For TiSi5N8 (I-4), the question is which pressure gives a mean nearest-neighbour distance of 1.7439 Å, to within 0.0009 Å. It is answered with PET-MAD-S 1.6+D3(BJ) calculations in UPET. The choice of setting is confined to 0, 3, 6 and 9 GPa.

The first run, at 9 GPa, gives 1.7254 Å. Because pressure usually brings the atoms closer together, a value that is too low points towards 6 GPa. That setting yields 1.7313 Å. A linear estimate from the last two runs puts the target near -0.4 GPa. The closest setting available, 0 GPa, gives 1.7439 Å. That meets the target of 1.7439 Å within the tolerance, and the search stops after three runs.

The table below gives every run, in chronological order.

| pressure (GPa) | mean nearest-neighbour distance (Å) |
|---|---|
| 9 | 1.7254 |
| 6 | 1.7313 |
| 0 | 1.7439 |